This search looks for the pressure that gives Ni (bcc) a mean nearest-neighbour distance of 2.384 Å ± 0.002 Å. The runs are made with PET-MAD-S 1.6 in UPET 0.3.1. Runs are possible only at 0, 2.5, 5 and 10 GPa.

The first run, at 2.5 GPa, gives 2.374 Å. So far the value is too low. It is known that pressure usually brings the atoms closer together. This points to 0 GPa as the next setting. The result is 2.383 Å. This matches the target of 2.384 Å within the tolerance. The search stops here.